This entry records a search among 12 crystals that contain aluminium for one with a band gap of 2.66 eV, to within 0.10 eV. Candidates are calculated one after another using PBEsol in CP2K 2026.2. Prior to these calculations, all structures had been relaxed using PBE.

The mean atomic mass is already known for every candidate and is listed below.

```
candidate	structure	mean atomic mass (u)
Cs3NbAl2C3	P-62m	65
Al2InN3	Immm	35
AlCo	WC type	43
LaAlBi2O6	R3	68
LaTiAlSnO6	F-43m	43
Al5GaAs5P	Pm	51
ScAl2InN4	I-42m	34
AlGa4Sb5	R3m	91
AlNO4	P3_121	17
Al5GaIn2O12	P1	31
TaAl5CuW	P4/mmm	70
AlInSbP	Cm	74
```

Earlier results for crystals that contain aluminium show that those with a higher mean atomic mass mostly have a smaller band gap. This trend guides the choice of candidates here.

Starting with AlInSbP, the result was 0.37 eV. As the value is too low, the search moved to a lower mean atomic mass, choosing AlCo (43 u). The calculation gave 0.00 eV. For AlCo, the result moved in the wrong direction. This shows that the mean atomic mass is not all that matters. The search continues with the remaining candidates. As the value is too low, the search moved to a lower mean atomic mass, choosing AlNO4 (17 u). The calculation gave 5.11 eV. The straight line through the two latest results met the target at a mean atomic mass of about 29 u, and Al5GaIn2O12, at 31 u, was the nearest candidate left. It gave 2.64 eV. This identifies the crystal in question, and no further candidates were examined.